Of 8 crystals that contain phosphorus, one with a net spin moment per atom of 0.536 μB, within 0.010 μB, is sought. Each candidate is calculated in turn with LDA in SIESTA. Before these calculations, the structures had been relaxed with PBE. The table lists the density of states near the Fermi level of each candidate as obtained in earlier calculations.

```
candidate	structure	DOS within 0.2 eV of the Fermi level (states/eV per atom)
FeCuP	P-62m	0.6
CrPS2O2	Cmmm	0.4
FeAgP	P-62m	1.0
FeAuP	P-62m	0.9
KMnP	P4/nmm	0.8
NaMnP	P4/nmm	0.6
Mn3Ni3SbP2	P-6	0.7
Mn2AlP2	Cmmm	0.8
```

Earlier results for crystals that contain phosphorus show that those with a higher density of states near the Fermi level mostly have a larger net spin moment per atom. This guides the choice among the candidates.

Run 1, CrPS2O2: 0.516 μB. The result falls short of the target. Next: NaMnP, whose density of states near the Fermi level is higher (0.6 states/eV per atom). Result: 0.437 μB. Result for NaMnP: further from the target, against expectation from density of states near the Fermi level. The search continues nonetheless. Since the last result is too low, the next candidate has a higher density of states near the Fermi level: KMnP, at 0.8 states/eV per atom, giving 0.533 μB. This crystal is the one sought, and the search ends.